We screen 12 crystals of space group P4_2/mnm that contain fluorine for a lattice parameter a of 5.45 Å, within 0.01 Å, calculating one candidate after another with PBE+U in VASP 6.6.1.

For all candidates, the mean atomic mass is known beforehand:

```
candidate  mean atomic mass (u)
Zn2FeF6                   33.40
NaFe2F6                   27.63
Mg2NiF6                   24.59
FeCu2F6                   32.99
Fe2NiF6                   31.60
Fe2HgF6                   47.36
CoNi2F6                   32.26
TlNi2F6                   48.42
CrCu2F6                   32.56
MnTl2F6                   64.19
CoPd2F6                   42.86
Fe2SnF6                   38.27
```

In crystals of space group P4_2/mnm that contain fluorine, earlier results link a higher mean atomic mass mostly to a larger lattice parameter a. This trend guides which candidate comes next.

We start with CoNi2F6, which gives 4.72 Å. The result is too low. Next is MnTl2F6, whose mean atomic mass is higher (64.19 u), giving 5.45 Å. The result meets the target of 5.45 Å within tolerance, and the search ends with this crystal after two runs.